One at a time, 13 films that contain sulfur are examined with PBE in Quantum ESPRESSO to find a crystal whose ionisation energy comes to 5.391 eV, within 0.070 eV.

For each candidate, the mean nearest-neighbour distance is already known from previous calculations:

```
candidate	crystal structure	film	mean nearest-neighbour distance (Å)
Ba2ScTaS6(11-20)	R-3	14.1 Å	2.5322
SiS2(110)	I-42d	12.0 Å	2.1047
Zn2CdHgS4(11-20)	P3m1	6.0 Å	2.3728
Cs2S3(100)	Cmc2_1	15.7 Å	2.6317
Pb6SeS5(100)	C2/m	12.8 Å	2.7857
CdHgS2(100)	Pmn2_1	4.2 Å	2.4756
CuInS2(110)	I-42d	3.9 Å	2.3221
ZnS(11-20)	wurtzite	3.8 Å	2.2683
Pb5SeS4(11-20)	R-3m	4.3 Å	2.7402
CdPbSeS(11-20)	R3m	6.2 Å	2.6344
MnCdS2(100)	Pmn2_1	8.2 Å	2.4004
Zn4TeSe2S(11-20)	P3m1	4.1 Å	2.3782
Pb5TeS4(100)	C2/m	12.4 Å	2.8223
```

In films that contain sulfur, as earlier calculations show, a larger mean nearest-neighbour distance mostly coincides with a lower ionisation energy. The search takes this tendency as its guide.

Beginning with Cs2S3(100), the ionisation energy is found to be 4.179 eV.

Too low, then. Moving to a smaller mean nearest-neighbour distance leads to CuInS2(110) (2.3221 Å), for which the calculation returns 5.383 eV.

This crystal is therefore the one sought, and the search ends here.